**Matching a desired density of states near the Fermi level within crystals that contain yttrium**

Calculations with TPSS in VASP 6.6.1 were performed for one candidate at a time, in order to identify among 12 crystals that contain yttrium one whose density of states near the Fermi level is 0.291 states/eV per atom, within 0.040 states/eV per atom. Prior to these calculations, the structures were relaxed with PBEsol. Known values of mean atomic mass for the candidates are given in the table.

```
candidate           mean atomic mass (u)
Y2GaBSb4 (Pm)                       93.2
Y2InPdSn4 (P4/mmm)                 109.2
Y2GaBAs4 (Pm)                       69.8
YMg2 (P6_3/mmc)                     45.8
YAlGe (Cmcm)                        62.8
YTlCdN2 (Pmm2)                      86.7
YSc2N3 (P-3m1)                      36.8
YSc2N3 (I4/mmm)                     36.8
YAlPb (Cmcm)                       107.7
BaY2Zr (P-6m2)                     101.6
LaYGa2S6 (P4/mmm)                   56.0
Y2GaBP4 (Pm)                        47.8
```

Earlier results for crystals that contain yttrium show that those with a higher mean atomic mass mostly have a higher density of states near the Fermi level. This relation was used to guide the choice of candidates. The calculation for LaYGa2S6, taken first, gave 0.208 states/eV per atom. This result is too low, so a candidate with a higher mean atomic mass was taken next: YAlGe, with a mean atomic mass of 62.8 u. It gave 0.258 states/eV per atom. Since the result corresponds to the target of 0.291 states/eV per atom, this crystal was taken as the one sought.